With MACE-MPA-0 in MACE, the transverse speed of sound of 11 crystals of space group C2/m is calculated in turn to find one within 0.060 km/s of 3.754 km/s. The table lists the volume per atom of each candidate from earlier calculations.

| candidate | volume per atom (Å³) |
|---|---|
| ZrTiCo4Si4 | 13.3 |
| Nb2Mo4N3 | 12.7 |
| SrScFe4Ge4 | 16.4 |
| YIn4N5 | 13.4 |
| Co2NiPt | 12.4 |
| Sr2ZrHfO6 | 14.2 |
| ZnAg2SnO4 | 14.2 |
| Ta2Nb2CN3 | 10.9 |
| Ge4TeSeS2 | 22.4 |
| Cs2CuAuO2 | 29.1 |
| Zr5WN6 | 11.9 |

Earlier results for crystals of space group C2/m show that those with a larger volume per atom mostly have lower values of transverse speed of sound. This guides the choice.

1. First comes Co2NiPt, which gives 2.860 km/s.
2. The value is too low, so Ta2Nb2CN3 is tried next for its smaller volume per atom of 10.9 Å³. It gives 3.766 km/s.

This is the crystal that was looked for, and the search ends.